We ask at which shear strain between [110] and [001] the minimum direct gap of GaAs (zinc blende) reaches 0.810 eV, within 0.007 eV. G0W0@PBE calculations in ABINIT 10.8.3 answer this. Structural relaxation was done separately, with PBEsol. Calculations are available only at 0, +0.75, +1.5 and +2.25 %.

Run one uses +2.25 % and gives 0.749 eV. The search began at an end of the available settings. That result falls short of the target. The next candidate is +0.75 %, on the only side left. It yields 0.826 eV.

Since the target lies between the runs at +0.75 % and +2.25 %, we choose +1.5 %. It gives 0.790 eV. Results for +0.75 % and +1.5 % enclose the target of 0.810 eV. These settings are neighbours, and both miss the tolerance. The best result is 0.826 eV, for +0.75 %. Interpolating linearly gives an estimate of about +1.08 %.